A crystal with a density of 4.2 g/cm³, to within 0.2 g/cm³, is to be found among 14 crystals of space group Pmm2. Each candidate is calculated in turn with r2SCAN+rVV10 in the unnamed plane-wave code.

Below, the mean atomic mass, already known for every candidate, is listed.

```
candidate    mean atomic mass (u)
HfGeSn2O8                   51.38
ReMo3S8                     60.88
HfTiPb2O6                   73.68
MgGeSn4O6                   55.65
AlBN2                       16.45
ZrSn2Pb3O9                  72.95
HfNb2GeO8                   47.08
HfSi2GeO8                   36.27
Ba5SrGaBiO2                108.50
Ga2B2AsN3                   34.75
ZrSnN2Cl2                   51.47
TaSn2BiO6                   72.33
TiTaMo2Te8                 120.13
TiTaMo2S8                   56.43
```

Among crystals of space group Pmm2, a higher mean atomic mass has mostly been found together with a higher density in earlier results, and the selection was guided accordingly.

For the first candidate, MgGeSn4O6, a value of 5.6 g/cm³ is found. A crystal with a lower mean atomic mass is required, as the last value is too high. Ga2B2AsN3, whose mean atomic mass is 34.75 u, yields 4.1 g/cm³. The search ends with Ga2B2AsN3, which gives 4.1 g/cm³. Two runs were needed.